Tuning the in-plane stress of GaTlAsP (Pmm2) by biaxial strain in the (001) plane

The target is an in-plane stress of 1.32 GPa for GaTlAsP (Pmm2), to within 0.10 GPa. The setting varied is biaxial strain in the (001) plane, and each run uses PBEsol in VASP 6.6.1. Calculations are available only at the following settings: -1.5, -0.75, +0.75 and +1.5 %.

At +0.75 %, the starting point, the result is 0.65 GPa.

At this point the value is too low. From physics, more stretching needs more tensile stress, so +1.5 % comes next, with a result of 1.26 GPa. With that, the result lies within the tolerance, and the search stops after two runs.